The density of Ge (P6_3/mmc) is to be brought to 5.14 g/cm³, within 0.02 g/cm³, by choosing the biaxial strain in the (0001) plane. The calculations use the unnamed code with r2SCAN. Calculations can be done at 0, +1.5, +3 and +4.5 % and at no other setting.

Starting at 0 %, the result is 5.29 g/cm³. It is known that stretching a crystal usually lowers its density. With the current value too high, the search continues at +3 %, which yields 5.02 g/cm³. A straight line through the last two runs reaches the target at about +1.7 %. The nearest setting available is +1.5 %, which gives 5.15 g/cm³. This is within the tolerance, and the search ends.